The aim is to locate the strain along [111] under uniaxial stress for which the uniaxial stress of Cr2CdSe4 (spinel) comes to -0.448 GPa within 0.090 GPa, using CHGNet 0.3.0 in the chgnet package. Keep in mind that the available settings are limited to -2, -1, +1 and +2 %.

The search begins at +1 %, which gives 0.423 GPa. Because more stretching needs more tensile stress, a result that is too high points toward -1 %. Running that setting gives -0.493 GPa. This is close enough to the target of -0.448 GPa, and the search ends after two runs.